For LaAlO3 (cubic perovskite), the density depends on the biaxial strain in the (111) plane. We look for the setting that gives 6.584 g/cm³, within 0.020 g/cm³, using PBE in Quantum ESPRESSO. Runs can only be made at -2, -1, 0, +1 and +2 %.

Our first run is at +1 %. It yields 6.289 g/cm³.

Here the result is too low. Since stretching a crystal usually lowers its density, we can tell where to look rather than guess. The next run uses -1 %, and it yields 6.485 g/cm³.

From the last two points, a straight line predicts the target at roughly -2.0 %. At -2 %, the nearest available setting, we get 6.585 g/cm³.

That value is near enough to the target, so we stop after three runs.